### Crystals of space group R3m that contain phosphorus: screening by density of states near the Fermi level

Among 14 crystals of space group R3m that contain phosphorus, the one with a density of states near the Fermi level of 0.28 states/eV per atom, within 0.02 states/eV per atom, is sought. Candidates are calculated one after another with rev-vdW-DF2, using VASP.

Earlier calculations give the following values of volume per atom for the candidates.

```
candidate,volume per atom (Å³)
BSbAsP,18.67
InSbAsP,30.32
AgPNCl,15.25
AlCuPBr,20.75
ZnCdPBr,22.50
CdSiP2,22.11
ZnSiP2,19.34
ZnFePBr,17.52
InBSbP,20.07
Co2PCl,16.55
SiGeAsP,21.14
AlSbAsP,24.39
ZnNiPBr,16.99
AlGaSbP,25.10
```

Among crystals of space group R3m that contain phosphorus, earlier calculations indicate that those with a larger volume per atom generally have a lower density of states near the Fermi level, and the selection was made on this basis.

1. Starting with Co2PCl, the calculated value is 0.49 states/eV per atom.
2. To lower the result, a candidate with a larger volume per atom is selected: InBSbP (20.07 Å³), giving 0.34 states/eV per atom.
3. From the last two results, a linear estimate gives a volume per atom of roughly 21.48 Å³. The nearest remaining candidate, SiGeAsP, has 21.14 Å³ and gives 0.30 states/eV per atom.

As the result lies within the tolerance, the search ended with this crystal.